Which of these 12 crystals of space group Cmc2_1 has a band gap of 1.528 eV, within 0.100 eV? We find out by calculating one candidate after another with r2SCAN in GPAW 26.7.0. The crystal structures were relaxed beforehand with PBEsol, a different method from the one used here. For each candidate we already have the mean atomic mass:

\begin{tabular}{lr}
\hline
candidate & mean atomic mass (u) \\
\hline
Li2SnO3 & 30 \\
Ba2InSbSe5 & 101 \\
Al4CO4 & 20 \\
Ti2N2O & 28 \\
In3AsP2 & 80 \\
Ge2N2O & 38 \\
Ga3AsP2 & 58 \\
Na2GeO3 & 28 \\
Ga4CO4 & 39 \\
Ti2SeN2 & 41 \\
GeSnSe2 & 87 \\
AlGa2P3 & 43 \\
\hline
\end{tabular}

Earlier results on crystals of space group Cmc2_1 link the two properties. Where the mean atomic mass is higher, the band gap is mostly smaller, and this guides which candidate to try. Ga4CO4 first. Its band gap is 3.350 eV. Too high. So next a crystal with a higher mean atomic mass: GeSnSe2, whose mean atomic mass is 87 u. It gives 0.166 eV. A linear estimate puts the required mean atomic mass at about 66 u. Among the remaining crystals Ga3AsP2, at 58 u, is nearest. Its result is 1.571 eV. That fits, so the search stops with this crystal after three runs.